The minimum direct gap of AlInAs2 (P-4m2) depends on the biaxial strain in the (001) plane. The aim is a value of 1.11 eV, within 0.01 eV. The runs use rSCAN in GPAW. These calculations start from structures relaxed with PBEsol. Calculations are available only at -2.4, -1.2, 0, +1.2 and +2.4 %.

A first calculation at -2.4 % yields 1.23 eV. A value that is too high came from the first run. That run used a setting at the end of the range. The remaining candidates all lie on one side. -1.2 % comes next. The result is 1.21 eV. The last step went the right way but not far enough. The next run is at 0 %, further on. It gives 1.18 eV. By a straight line through the last two results, the target lies at about +2.8 %. Of the available settings, +2.4 % is nearest. It yields 1.11 eV. The result matches the target of 1.11 eV within the tolerance. No further run is needed.